Finding the share of P replaced by Sb that gives GaB3P4 (P-43m) a chosen volume per atom

For GaB3P4 (P-43m), we search for the share of P replaced by Sb that brings the volume per atom to 18.53 Å³, accepting any result within 0.40 Å³. All runs use MACE-MPA-0 in MACE 0.3.16. Runs are available at 0, 25, 75 and 100 % and at no other settings.

Starting at 25 %, we get a result of 15.18 Å³. The value lies below the target. One point does not show the direction of change, so we try 0 % next and get 13.46 Å³.

At 75 %, the available setting closest to the linear estimate of 74 % from the last two runs, the result is 18.73 Å³. That is within the tolerance, and the search stops here, after three runs in total.